## Biaxial strain in its plane as a control on the band gap of Ga2TeSe (single layer)

We ask at which biaxial strain in its plane the band gap of Ga2TeSe (single layer) reaches 1.918 eV, within 0.009 eV, and answer this with HSE06 calculations in VASP 6.6.1. The structures used here had previously been relaxed with PBEsol. Calculations are available only at the following settings: 0, +1, +2 and +3 %.

We begin at +1 %, where the calculation yields 2.082 eV.

The value is too high, but with only one point the direction is unclear. A run at +2 % gives 2.071 eV.

The direction was correct, though the step was not large enough. At +3 %, further on, the value is 1.914 eV.

This meets the target of 1.918 eV within the tolerance, which concludes the search after three runs.

To reach exactly 1.918 eV, an interpolation between the runs suggests a setting of about +2.97 %.

The table below lists every run described above, in the order in which it was carried out.

```
strain (%),band gap (eV)
1,2.082
2,2.071
3,1.914
```